Which share of Ga replaced by Al gives ScGa3O6 (Cm) a formation energy of −2.90 eV/atom, to a tolerance of 0.04 eV/atom? Runs with MACE-MPA-0 in MACE settle the question. The settings open to calculation are restricted to 0, 33.3, 66.7 and 100 %.

The initial run is made at 33.3 % and gives −2.64 eV/atom. With the value too high and only one run available, the direction is unknown, and a second run at 66.7 % returns −2.90 eV/atom. With −2.90 eV/atom at 66.7 %, the result is within tolerance, and the search ends after two runs.